Selecting from crystals of space group Pm-3m that contain oxygen by band gap

This entry identifies which of 10 crystals of space group Pm-3m that contain oxygen has a band gap of 1.74 eV, within 0.10 eV. It calculates the band gap for one candidate at a time with r2SCAN in GPAW 26.7.0. Before these calculations, a relaxation with PBEsol fixed the crystal structures.

The table below gives the known mean atomic mass for all candidates.

```
candidate  mean atomic mass (u)
Na3IO                        42
MgZn3O4                      36
Mg3ZnO4                      25
Ca3ZnO4                      31
Sr3ZnO4                      49
Li8Se3O                      26
K3IO                         52
Ag3IO                        93
Li8SeO3                      15
Cu3IO                        67
```

The search relies on a trend from earlier results for crystals of space group Pm-3m that contain oxygen: where the mean atomic mass is higher, the band gap is mostly smaller.

Li8Se3O comes first and gives 2.95 eV.

The value is too high, so K3IO, with a higher mean atomic mass of 52 u, comes next and gives 1.65 eV.

This crystal is the one the search looks for, so the search stops here.